Using SIESTA with PBEsol, we search for the biaxial strain in the (100) plane at which NiCu3 (Cmmm) has a strain normal to the plane of -1.44 %, to within 0.10 %. Runs can be done at -2.4, -1.2, +1.2 and +2.4 %, but not at any setting in between or beyond.

The search begins at +2.4 %, with a result of -1.71 %. So far the value is too low. Since a crystal that is stretched in a plane usually gets thinner across it, the next setting to try is +1.2 %, which gives -1.02 %. None of the available settings works. The target of -1.44 % falls between the results for the neighbours +1.2 % and +2.4 %, and both miss by more than the tolerance. Of the two, +2.4 % comes closest with -1.71 %. A straight line between the results suggests about +1.9 %.